## Mean nearest-neighbour distance as a selection criterion for crystals that contain lithium

A crystal is sought among 11 crystals that contain lithium whose mean nearest-neighbour distance lies within 0.050 Å of 3.126 Å. The candidates are calculated in turn with WC, run in SIESTA 5.4.2. For all candidates the mean atomic mass is known in advance:

```
candidate,mean atomic mass (u)
Cs2LiSbI6 (Fm-3m),115.6
Li2TaNbO6 (R3),38.4
LiHf2InO6 (R3),57.5
LiNb2HO6 (R3),29.0
Li2HgPb (P6_3/mmc),105.4
LiO2 (Fd-3m),13.0
KLiTe (P4/nmm),57.9
Li2CoGeO4 (P2/m),26.2
LiLuF4 (I4_1/a),43.0
Rb4LiF5 (R-3m),44.4
LiBeAs (P4/nmm),30.3
```

The choice is guided by a trend seen in earlier results for crystals that contain lithium: where the mean atomic mass is higher, the mean nearest-neighbour distance is mostly larger.

The calculation for Li2CoGeO4, the first candidate, gives a mean nearest-neighbour distance of 1.993 Å. This is too low, so a crystal with a higher mean atomic mass is taken next: Cs2LiSbI6, with 115.6 u. It gives 3.136 Å. This matches the target of 3.126 Å within the tolerance. The crystal sought has been found.